A search was made for the share of Zr replaced by Ti that brought the density of states near the Fermi level of ZrRe2 (P6_3/mmc) to 0.859 states/eV per atom, within 0.008 states/eV per atom, using calculations with r2SCAN in the unnamed plane-wave code. The calculations were restricted to 0, 25, 50, 75 and 100 %, and no other settings were available.

Starting at 50 %, the calculation gave a value of 0.954 states/eV per atom.

The result exceeded the target. With only one run, the direction of change was not yet known, so a further run was made at 0 %, which gave 0.862 states/eV per atom.

The target was reached at 0 %, with a value of 0.862 states/eV per atom. The search had taken two runs.